Problem: which of 11 crystals of space group R-3m that contain carbon has a Fermi velocity of 4.894 ×10⁵ m/s, within 0.100 ×10⁵ m/s? The Fermi velocity is calculated with PBEsol in Elk, one candidate at a time. All structures come from an earlier relaxation with PBE, a different method. For all candidates, the mean atomic mass is given below:

| candidate | mean atomic mass (u) |
|---|---|
| NbVC2 | 42 |
| TaVC2 | 64 |
| ZrHfC2 | 73 |
| In2CO | 64 |
| TiVC2 | 31 |
| TaNbC2 | 74 |
| ZrVC2 | 42 |
| TaWC2 | 97 |
| HfTaC2 | 96 |
| ScVC2 | 30 |
| Ti2CN | 30 |

For crystals of space group R-3m that contain carbon, earlier results suggest that a higher mean atomic mass mostly comes with a higher Fermi velocity. The candidates are picked with this in mind. Candidate one, ScVC2, has a Fermi velocity of 4.011 ×10⁵ m/s. Too low. Next is NbVC2, chosen for its higher mean atomic mass of 42 u, and it gives 4.750 ×10⁵ m/s. To bring the value up, TaVC2 is taken next, since its mean atomic mass is higher (64 u). The result is 4.850 ×10⁵ m/s. Here the crystal meets the target of 4.894 ×10⁵ m/s, and no further candidates need checking.